### Finding one of the crystals of space group Pm that contain arsenic with the wanted density of states near the Fermi level

Which of 9 crystals of space group Pm that contain arsenic has a density of states near the Fermi level of 0.4 states/eV per atom, within 0.1 states/eV per atom? To answer this, we calculated the density of states near the Fermi level of the candidates one at a time, with PBE in GPAW 26.7.0. For each candidate we already had the mean atomic mass, as shown in the following table.

```
candidate    mean atomic mass (u)
AlGa3Bi2As2                100.49
Fe3Co3AsP2                  53.47
Fe3Ni3AsP2                  53.39
Fe3Rh3AsP2                  68.13
MnCoSb2As2                  84.54
AlCoAgAs                    67.18
Fe3Ir3AsP2                  97.90
AuB3As3                     64.88
TaNbMo2As4                  95.68
```

Since earlier work on crystals of space group Pm that contain arsenic found that a higher mean atomic mass usually accompanies a lower density of states near the Fermi level, the candidates were chosen with this in mind.

1. For AlGa3Bi2As2, the first candidate, the density of states near the Fermi level turned out to be 0.1 states/eV per atom.
2. That was lower than wanted, so the search continued with Fe3Rh3AsP2, which has a lower mean atomic mass at 68.13 u. Its result was 0.7 states/eV per atom.
3. A linear estimate from the latest two points places the target at a mean atomic mass of about 84.31 u, and MnCoSb2As2, whose mean atomic mass of 84.54 u is closest among those left, gave 0.4 states/eV per atom.

With this result the sought crystal had been found, and no further candidates were examined.